Among 12 crystals that contain silicon, one is sought whose volume per atom equals 13.9 Å³ within 0.4 Å³. The candidates are calculated one after the other with PBE in VASP. The mean atomic mass is known for every candidate and is given in the following table.

```
candidate    structure  mean atomic mass (u)
Cr3FeSi4            R3                  40.5
Li2ZnSi2O6          P2                  21.0
LaCo9Si4        I4/mcm                  55.8
NbMoSi4           Cmmm                  50.2
SiGe3O8          P-4m2                  31.2
MgSiP2            R-3m                  28.6
Pr2FeSiGe5        C2/m                  81.0
InSi         rock salt                  71.5
HfNiSi2         P4/mmm                  73.3
TiTaNb2Si4        Pmm2                  65.9
Si2GeSnSe8          P3                  73.3
Er6MnSi2S14         P3                  68.0
```

Earlier results for crystals that contain silicon show that those with a higher mean atomic mass mostly have a larger volume per atom. This guides the choice of candidates.

For InSi, the first candidate, the calculation gives 22.4 Å³. The result lies above the target. The next choice is therefore NbMoSi4, whose mean atomic mass of 50.2 u is lower. Its result is 14.2 Å³. The result matches the target of 13.9 Å³ within the tolerance, so this crystal is the one looked for, found after two runs.